To find a crystal with a density of 9.242 g/cm³, within 0.200 g/cm³, candidates from a set of 11 crystals that contain silicon are calculated one by one. The calculations use r2SCAN in VASP 6.6.1.

The table below lists the mean atomic mass of each candidate, which was known before the search began.

\begin{tabular}{lrr}
\hline
candidate & structure & mean atomic mass (u) \\
\hline
Si2GePbO8 & P3m1 & 38.67 \\
SiGe5Sn2 & R3m & 78.58 \\
Si5Pb3 & Pmm2 & 95.25 \\
Pd3IrSi4 & P4mm & 77.98 \\
Si3SnO8 & P2 & 27.58 \\
ZnPtSi & half-Heusler & 96.18 \\
Si2SnPbO8 & Pm & 42.51 \\
Au2HgSiTe4 & I-42m & 141.63 \\
Co2SiGe & P2\_1 & 54.65 \\
Si7Sn & P-4m2 & 39.41 \\
Nb3VSiC3 & P3m1 & 49.22 \\
\hline
\end{tabular}

Among crystals that contain silicon, earlier results suggest that a higher mean atomic mass mostly goes with a higher density. The search uses this to choose the next candidate. The first candidate is Co2SiGe, and its density comes out as 8.065 g/cm³. That is below the target. The next candidate therefore has a higher mean atomic mass: Pd3IrSi4, at 77.98 u, which gives 9.203 g/cm³. This crystal meets the target of 9.242 g/cm³, which ends the search.